Which of 12 crystals of three elements has an elastic constant C11 of 328.27 GPa, within 10.00 GPa? We answer this by calculating the elastic constant C11 with PET-OMat-S in UPET 0.3.1, one candidate after the other.

Earlier calculations have already provided the volume per atom of these candidates. They are listed here.

| candidate | volume per atom (Å³) |
|---|---|
| CoCuW2 (P4/mmm) | 13.614 |
| In2SbAs (P-4m2) | 33.036 |
| Mn5Co4Pt (P4/mmm) | 12.345 |
| AgAuSn2 (P-3m1) | 24.124 |
| FeCo4Ni4 (I4/mmm) | 10.885 |
| CoNiCu2 (P3m1) | 11.263 |
| NbSiAs (P4/nmm) | 16.431 |
| FeNiSn2 (P6/mmm) | 17.805 |
| Co3Ni4Cu (P4mm) | 10.917 |
| MnFe2Ni9 (P4/mmm) | 11.105 |
| LaNi2Si3 (P6/mmm) | 15.147 |
| Zr2AgPt (P4/mmm) | 19.578 |

To choose the next candidate, the workflow relies on earlier results for crystals of three elements: in these, a larger volume per atom mostly comes with a lower elastic constant C11. For the first candidate, In2SbAs, the calculation gives 77.59 GPa. Too low, so we choose a smaller volume per atom. The next candidate is FeNiSn2 (17.805 Å³), which gives 157.16 GPa. The target lies above this result, so the search continues with FeCo4Ni4, which has a smaller volume per atom of 10.885 Å³. It yields 332.66 GPa. Since this matches 328.27 GPa within the tolerance, the search ends with this crystal.